# Selecting from crystals that contain cobalt by volume per atom

Among 8 crystals that contain cobalt, we seek a volume per atom of 11.1 Å³, allowing a deviation of 0.2 Å³. Calculations with PBEsol in GPAW proceed one candidate at a time.

The table below gives the known mean atomic mass of each candidate.

| candidate | mean atomic mass (u) |
|---|---|
| CoO (WC type) | 37 |
| NbCo2 (cubic Laves) | 70 |
| TiCo (CsCl type) | 53 |
| AlCo3 (Cu3Au type) | 51 |
| CoPd3 (Cu3Au type) | 95 |
| CoO (rock salt) | 37 |
| Ti2Co (cubic Laves) | 52 |
| TiCo3 (Cu3Au type) | 56 |

Earlier calculations on crystals that contain cobalt reveal a trend: the crystals with a higher mean atomic mass mostly show a larger volume per atom as well. The search follows this trend. The first candidate is Ti2Co, and its volume per atom comes out as 14.1 Å³. Too high a value calls for a lower mean atomic mass. With 37 u, CoO (WC type) fits, and its calculation yields 9.0 Å³. We are below the target and move to AlCo3, whose mean atomic mass of 51 u is higher. This gives 11.0 Å³. The result meets the target of 11.1 Å³, so this crystal is the one sought.